Calculations with PBEsol in VASP 6.6.1 are used to find the biaxial strain in the (001) plane at which the in-plane stress of SnPb4Se5 (I4/mmm) comes to 1.9 GPa, within 0.4 GPa. Only the settings -3, -1.5, +1.5 and +3 % are available for runs.

The search starts at +3 %, with a result of 3.6 GPa. Here the value is too high, and more stretching needs more tensile stress. This points to +1.5 % as the next setting, which yields 2.0 GPa. The result lies within the tolerance, and the search stops here.